There are 10 crystals of two elements to choose from. We want an elastic constant C12 of 34.28 GPa, with a tolerance of 4.00 GPa. UPET 0.3.1 computes one candidate at a time with PET-OMat-S+D3(BJ).

The table gives the volume per atom for each candidate. These values come from earlier calculations.

```
candidate     structure  volume per atom (Å³)
Ge3N4             I-43d                 11.43
AlSb        zinc blende                 29.13
K2Se       antifluorite                 36.84
AlN            wurtzite                 10.40
InSb           wurtzite                 35.13
InAs        zinc blende                 28.60
Ag2S       antifluorite                 19.22
InN            wurtzite                 15.75
AlP                R-3m                 20.78
GaN            wurtzite                 11.51
```

For crystals of two elements, volumes per atom and elastic constants C12 mostly move in opposite directions in earlier results. So a larger volume per atom points to a lower elastic constant C12. The choice follows this rule.

1. We start with InN. The result is 96.62 GPa.
2. Too high. The next candidate needs a larger volume per atom. We take AlSb, at 29.13 Å³. The result is 41.36 GPa.
3. The value is too high. We choose InSb, whose volume per atom is larger, at 35.13 Å³. It returns 31.84 GPa.

Target reached: InSb gives 31.84 GPa. In total, three runs were made.